Among 17 crystals of space group R-3 that contain oxygen, we seek one whose density is 5.699 g/cm³, to within 0.100 g/cm³. Runs in SevenNet with SevenNet-0 give the density candidate by candidate. The following list shows the mean atomic mass, known for all candidates.

| candidate | mean atomic mass (u) |
|---|---|
| SiSn3O8 | 42.68 |
| Ba2LaTaO6 | 69.05 |
| YSc2AlO6 | 30.18 |
| MnSiO3 | 26.20 |
| Sc3GaO6 | 30.06 |
| TiGeO3 | 33.70 |
| TaAg2SbO6 | 61.44 |
| ZrCuO3 | 40.55 |
| ScAlO3 | 23.99 |
| AlBiO3 | 56.79 |
| GePbB2O6 | 39.74 |
| Ba2MgB6O12 | 26.47 |
| Mg2TiSiO6 | 22.06 |
| ZrNiO3 | 39.58 |
| MgSnB2O6 | 26.06 |
| Na2ReMoO6 | 42.41 |
| ZrMnO3 | 38.83 |

The choice follows a trend seen in earlier results for crystals of space group R-3 that contain oxygen. Those with a higher mean atomic mass mostly have a higher density. The search begins with SiSn3O8, whose density is 6.764 g/cm³. That is too high, so the next candidate has a lower mean atomic mass: YSc2AlO6, at 30.18 u. It gives 4.146 g/cm³. A straight line through the last two results puts the target at a mean atomic mass of about 37.60 u. Of the remaining candidates, ZrMnO3 comes closest (38.83 u) and gives 5.035 g/cm³. From a straight line through the last two points, the target falls at a mean atomic mass of about 45.29 u. We take Na2ReMoO6 (42.41 u), the nearest one left, and get 5.866 g/cm³. The last two results, joined by a straight line, call for a mean atomic mass near 41.69 u. Among the candidates left, ZrCuO3 at 40.55 u comes nearest and gives 5.695 g/cm³. The result matches the target of 5.699 g/cm³ within the tolerance. This is the crystal the search looks for.